### Biaxial strain in the (10-10) plane required for a target volume per atom of CoRh (WC type)

Calculations with SevenNet-l3i5 in SevenNet 0.13.0 determine the biaxial strain in the (10-10) plane at which the volume per atom of CoRh (WC type) comes to 12.35 Å³, within 0.03 Å³. The choice of setting is restricted to -2.4, -1.2, 0, +1.2 and +2.4 %.

The search begins at 0 %, giving 12.55 Å³. So far the value is too high, and stretching a crystal usually gives it more volume. This points to -1.2 %, which gives 12.40 Å³. Moving further in the same direction, a run at -2.4 % gives 12.27 Å³. The search ends without a match. Settings -2.4 % and -1.2 % are neighbours whose results bracket 12.35 Å³, yet both fall outside the tolerance. Closest is -1.2 %, at 12.40 Å³, and a straight line between the two results meets the target near -1.7 %.